**A survey of crystals of space group Cmmm for a prescribed volume per atom**

Among 8 crystals of space group Cmmm, a crystal is sought with a volume per atom of 11.07 Å³, within a tolerance of 0.90 Å³. The volume per atom of each candidate is calculated in turn with PBE+D3(BJ), using CP2K.

The mean atomic mass of each candidate, already known, is listed in the following table.

| candidate | mean atomic mass (u) |
|---|---|
| Sr4BiSb | 113.54 |
| AuBiCl4 | 91.29 |
| AuBiBr4 | 120.93 |
| K2BiSbF12 | 39.81 |
| SiSn3O8 | 42.68 |
| SiGeO4 | 27.45 |
| Ga2CdAs2 | 80.34 |
| AuBiF4 | 80.32 |

For crystals of space group Cmmm, earlier results suggest that a higher mean atomic mass usually accompanies a larger volume per atom, and the candidates are chosen with this in mind.

Ga2CdAs2 is calculated first and gives 20.61 Å³. The result lies above the target. A candidate with a lower mean atomic mass is therefore selected, namely SiSn3O8, at 42.68 u, and its calculation yields 11.33 Å³. This crystal thus satisfies the criterion, and the search ends here.